### Finding the strain along [110] under uniaxial stress that gives AlAgSe2 (I-42d) a chosen volume per atom

Using HSE06 in VASP 6.6.1, I searched for the strain along [110] under uniaxial stress at which AlAgSe2 (I-42d) has a volume per atom of 24.66 Å³, within 0.01 Å³. Only the settings -1.6, -0.8, 0, +0.8 and +1.6 % are open to calculation here.

A first calculation at 0 % gives 24.72 Å³. So far the value is too high. Since stretching a crystal usually gives it more volume, I moved to −1.6 %, which gives 24.60 Å³. A straight line through the last two runs reaches the target at about −0.80 %. The nearest setting available is −0.8 %, which gives 24.66 Å³. That result lies close enough to the target of 24.66 Å³, and the search stops after three runs.